Which of 9 crystals that contain phosphorus has a bulk modulus of 47.23 GPa, within 4.00 GPa? The bulk modulus is calculated with PET-OMAD-S in UPET for one candidate at a time. For each candidate the mean nearest-neighbour distance is already known from earlier work of this kind and appears in the table that follows.

| candidate | structure | mean nearest-neighbour distance (Å) |
|---|---|---|
| CaZn2P2 | P-3m1 | 2.50 |
| YScP2O8 | I-4m2 | 1.66 |
| In2SbP | P3m1 | 2.62 |
| Al2In4SbP5 | Pm | 2.47 |
| Cd2Sn2AsP3 | Cm | 2.52 |
| GaMo6P | Pm-3 | 2.49 |
| AlIn7Sb3As2P3 | Pm | 2.56 |
| AlGaBP3 | P3m1 | 2.16 |
| In6Sb3AsP2 | P31m | 2.64 |

For crystals that contain phosphorus, previous results indicate that the bulk modulus is mostly lower where the mean nearest-neighbour distance is larger. The search uses this to select candidates.

First, CaZn2P2 is calculated. Its bulk modulus comes out as 71.96 GPa.

This is too high, so a crystal with a larger mean nearest-neighbour distance comes next: In2SbP, with a mean nearest-neighbour distance of 2.62 Å. It gives 50.05 GPa.

With this result the search is complete after two runs, and this crystal is the one sought.